Target: a mean nearest-neighbour distance of 3.002 Å for BiSbTe2Se (C2/m), within 0.001 Å. Variable: biaxial strain in the (100) plane. Method: r2SCAN+D3(BJ) in VASP 6.6.1. The available settings are limited to -0.8, 0, +0.8 and +1.6 %.

The search begins at 0 %, with a result of 2.996 Å. The last result was too low. Given that stretching a crystal usually moves its atoms apart, +1.6 % is chosen next. It yields 3.009 Å.

From a straight line through the two latest results, the target is expected near +0.74 %. At +0.8 %, the nearest setting available, the result is 3.003 Å. This is within tolerance. The search ends.